Which of 11 crystals of space group P6_3/mmc has an effective hole mass of 0.9 mₑ, within 0.1 mₑ? To find out, the effective hole mass is calculated with r2SCAN in VASP, one candidate at a time. For every candidate, the minimum direct gap is known from previous calculations, as the following table shows.

```
candidate   minimum direct gap (eV)
LiBC                           1.63
LiGaC                          1.87
CsMgI3                         3.82
LiAlC                          2.17
Ba3Ta2PbO9                     3.52
MgBrF                          4.65
LiInC                          0.35
AlBiO3                         2.01
SnTe                           0.53
PbS                            1.73
SrAl2As2                       1.20
```

In earlier calculations on crystals of space group P6_3/mmc, a larger minimum direct gap has mostly been accompanied by a larger effective hole mass, which gives the search a sensible direction. For SnTe, the first crystal tried, the result is 0.1 mₑ. The value lies below the target. A larger minimum direct gap is needed, and LiAlC, with 2.17 eV, gives 0.6 mₑ. Joining the last two results with a straight line points to a minimum direct gap of about 3.15 eV. Among those still untried, Ba3Ta2PbO9 (3.52 eV) is nearest, and its result is 0.9 mₑ. That falls inside the tolerance, so this is the crystal the search set out to find.